Which of 12 crystals that contain magnesium has a minimum direct gap of 1.311 eV, within 0.080 eV? The minimum direct gap is calculated with PBEsol in VASP, one candidate at a time. Table: volume per atom of each candidate, from earlier calculations.

| candidate | structure | volume per atom (Å³) |
|---|---|---|
| MgTaVO6 | Cm | 11.628 |
| Mg3Pb3Se2S4 | Cm | 22.614 |
| Mg2ZnCdSe4 | C2/m | 20.378 |
| MgGeCS | Pmm2 | 16.653 |
| MgZn4Se2S3 | R3m | 21.149 |
| Mg7ZnS8 | Cmmm | 17.176 |
| Mg4ZrSnO8 | F-43m | 11.373 |
| NaMg4As2P | P4/mmm | 23.107 |
| LiMgN | P4_2/mmc | 10.301 |
| MgZrAl2O6 | P4/mmm | 9.503 |
| Mg2Cd2TeSe3 | P3m1 | 28.811 |
| Mg4Te3Se | P-4m2 | 31.431 |

The volume per atom serves as a guide here, since earlier results for crystals that contain magnesium show that a larger volume per atom mostly comes with a smaller minimum direct gap.

The first candidate is Mg7ZnS8, with a minimum direct gap of 2.022 eV. Above the target. Next is NaMg4As2P, whose volume per atom is larger at 23.107 Å³, with a result of 0.901 eV. A straight line through the last two results puts the target at a volume per atom of about 20.938 Å³. Nearest among the rest is MgZn4Se2S3 (21.149 Å³), which gives 1.624 eV. From the last two results, a linear estimate puts the target near a volume per atom of 21.997 Å³. The next candidate is therefore Mg3Pb3Se2S4, with 22.614 Å³. It gives 1.184 eV. No crystal was found. Judging by the results and the search rule, the volume per atom should lie between 21.149 Å³ and 22.614 Å³, yet every remaining candidate falls outside this interval. Closest was Mg3Pb3Se2S4, with 1.184 eV.